Our target is a volume per atom of 14.69 Å³ for ScN (zinc blende), within 0.05 Å³. We vary the share of Sc replaced by In and calculate each setting with SCAN in VASP. At present the workflow accepts just the settings 0, 25, 75 and 100 %.

We begin with a run at 100 %, which gives 15.56 Å³.
At the outermost setting the first run gives a value that is too high. The remaining candidates all lie on one side, and the next run, with 25 %, gives 14.70 Å³.
This lies within the tolerance, and the search closes after two runs.